Target: a volume per atom of 35.23 Å³ for Sn (diamond), within 0.02 Å³. I vary the strain along [110] under uniaxial stress and calculate with AM05, using VASP. Runs are possible at -2.4, -1.6, -0.8 and 0 % only.

I begin with -2.4 % and get 34.85 Å³. So far the result is too low. I know that stretching a crystal usually gives it more volume. That points to -0.8 %, and there I got 35.11 Å³. A straight line through the last two runs reaches the target at about -0.06 %. The nearest setting available is 0 %, which gives 35.23 Å³. This is close enough to 35.23 Å³. The search ends after three runs.